# Poisson's ratio of ZnTe (zinc blende) as a function of share of Te replaced by S

Problem: find the share of Te replaced by S at which the Poisson's ratio of ZnTe (zinc blende) reaches 0.293 within 0.001. The Poisson's ratio is calculated with PBEsol in VASP. Only the settings 0, 25, 50, 75 and 100 % can be computed.

The first run, at 100 %, gives 0.309. With 50 %, the next run gives 0.304. This setting was chosen because the first run, made at the outermost available setting, gave a value above the target, which leaves settings on one side only.

The previous step did not go far enough, so the setting is moved on in the same direction, to 0 %. This gives 0.293. The deviation from 0.293 is within the tolerance. The search is complete after three runs.